Selecting among zirconium-doped crystals that contain carbon by their change in volume per atom

The question addressed here is which of 11 zirconium-doped crystals that contain carbon reaches a change in volume per atom of 0.698 %, allowing a deviation of 0.060 %. Candidates were calculated singly with PET-OMat-S in UPET 0.3.1.

The distance to the site's neighbours of each candidate is known from earlier calculations and is listed in the table below.

\begin{tabular}{lrrr}
\hline
candidate & crystal structure & defect & mean distance to neighbours (Å) \\
\hline
Hf2Ti3C2N3 & R3m & Zr-doped, cell of 40 atoms & 2.2759 \\
Ta2Nb3C5 & R-3m & Zr-doped, cell of 40 atoms & 2.2883 \\
Ti2AlC & P6\_3/mmc & Zr-doped, cell of 32 atoms & 2.2314 \\
HfTaNbC3 & P-3m1 & Zr-doped, cell of 36 atoms & 2.3129 \\
Ti4C3N & Pm-3m & Zr-doped, cell of 32 atoms & 2.2246 \\
NbSiC2 & P3m1 & Zr-doped, cell of 36 atoms & 2.1943 \\
Hf7TiC4N4 & Pmm2 & Zr-doped, cell of 32 atoms & 2.2978 \\
Hf5VC2N4 & Cm & Zr-doped, cell of 36 atoms & 2.2848 \\
HfTiC & Cmmm & Zr-doped, cell of 24 atoms & 2.2667 \\
HfNbC2 & Pmmm & Zr-doped, +0.8\% biaxial strain in the (100) plane, cell of 32 atoms & 2.3054 \\
Ti3GeC2 & P6\_3/mmc & Zr-doped, cell of 48 atoms & 2.2734 \\
\hline
\end{tabular}

Earlier results for zirconium-doped crystals that contain carbon show that those with a larger distance to the site's neighbours mostly have a smaller change in volume per atom. This tendency guides the choice of the next candidate.

The search begins with Zr-doped Ti4C3N, which gives 1.855 %. The next candidate is Zr-doped Ta2Nb3C5, selected for its larger distance to the site's neighbours of 2.2883 Å, since the previous value was too high. Its result is 0.685 %. Since the value is within the tolerance, this crystal is identified as the one sought, and no further candidates need to be examined.